Using VASP with PBEsol, we calculate the electron affinity of 9 films with (11-20) faces, one at a time, until one reaches 4.5 eV within 0.1 eV.

Earlier calculations provide the following band gaps for the candidates.

| candidate | crystal structure | film | band gap (eV) |
|---|---|---|---|
| InBP2(11-20) | P3m1 | 3.6 Å | 0.8 |
| AlCuTe2(11-20) | P3m1 | 6.4 Å | 0.2 |
| LaGdO3(11-20) | P3m1 | 7.6 Å | 2.7 |
| CaHgI2F2(11-20) | R-3m | 3.9 Å | 2.8 |
| Al2InAsP2(11-20) | P3m1 | 6.0 Å | 0.4 |
| Zn2Cd2SeS3(11-20) | R3m | 8.0 Å | 1.8 |
| AlGa4P5(11-20) | R3m | 3.9 Å | 1.8 |
| Al2BAs3(11-20) | P3m1 | 7.6 Å | 0.8 |
| AlN(11-20) | wurtzite | 7.8 Å | 2.7 |

Since earlier results for films with (11-20) faces mostly pair a larger band gap with a smaller electron affinity, we choose candidates accordingly.

AlN(11-20) comes first, and its electron affinity is 3.0 eV. The value is too low, and Zn2Cd2SeS3(11-20), having a smaller band gap of 1.8 eV, is therefore examined. It gives 4.1 eV. The result is below the target. Next is InBP2(11-20), with a smaller band gap of 0.8 eV, giving 4.5 eV. The search ends here, since this crystal is the one that matches 4.5 eV.